The volume per atom of MoSe2 (R3m) as a function of strain along [11-20] under uniaxial stress

Using HSE06+D3 in VASP, we search for the strain along [11-20] under uniaxial stress that gives MoSe2 (R3m) a volume per atom of 20.03 Å³, within 0.02 Å³. Only the settings -3, -2, -1 and 0 % were available for the calculations.

At -3 %, the first calculation gives 19.79 Å³.

The value so far is too low. Since stretching a crystal usually gives it more volume, the next setting should lie on the side that corrects this, so we try -1 %, which gives 20.02 Å³.

Since the result now agrees with the target within the tolerance, no further runs are needed.